### Control of the mean nearest-neighbour distance of Mg2TiGeO6 (R3) by biaxial strain in the (0001) plane

The target is a mean nearest-neighbour distance of 1.9187 Å ± 0.0020 Å for Mg2TiGeO6 (R3). The required biaxial strain in the (0001) plane is found from MACE-MPA-0+D3(BJ) runs in MACE 0.3.16. The accessible settings are restricted to 0, +1.2, +2.4 and +3.6 %.

Starting at 0 % gives 1.9067 Å.

The value is too low. Since stretching a crystal usually moves its atoms apart, the next setting is +1.2 %, which gives 1.9182 Å. With this result within tolerance, the search for 1.9187 Å ends.